**Selection by longitudinal speed of sound within a set of crystals of two elements**

We sought to identify which of 13 crystals of two elements has a longitudinal speed of sound of 2.519 km/s, to within 0.100 km/s, by calculating the longitudinal speed of sound of one candidate at a time with PBE in VASP. Prior calculations have established the mean nearest-neighbour distance of all the candidates, and we summarise them as follows.

| candidate | mean nearest-neighbour distance (Å) |
|---|---|
| CeS (rock salt) | 2.8405 |
| Sb7As (R3m) | 2.8521 |
| SnO2 (rutile) | 2.0920 |
| TaW3 (Fm-3m) | 2.7806 |
| PrTl3 (Cu3Au type) | 3.4349 |
| Tl2Te5 (I4/m) | 2.9627 |
| AlAs (zinc blende) | 2.4821 |
| Hf6C5 (C2/m) | 2.2474 |
| CuRu3 (P4/mmm) | 2.6568 |
| AgPt (P4/mmm) | 2.7941 |
| NaCl (rock salt) | 2.8467 |
| HfAl (P4/mmm) | 2.9755 |
| PdAs2 (Pa-3) | 2.4841 |

Earlier data for crystals of two elements suggest that the mean nearest-neighbour distance and the longitudinal speed of sound vary in opposite directions: where the mean nearest-neighbour distance is larger, the longitudinal speed of sound is mostly lower. The choice of candidates followed this pattern.

For the first candidate, Hf6C5, the calculation gave 5.769 km/s.

To lower the value, a candidate with a larger mean nearest-neighbour distance was selected. HfAl, with 2.9755 Å, gave 4.632 km/s.

The result lies above the target. The next candidate, PrTl3, has a larger mean nearest-neighbour distance (3.4349 Å) and gave 2.550 km/s.

This crystal thus satisfies the target of 2.519 km/s and concludes the search.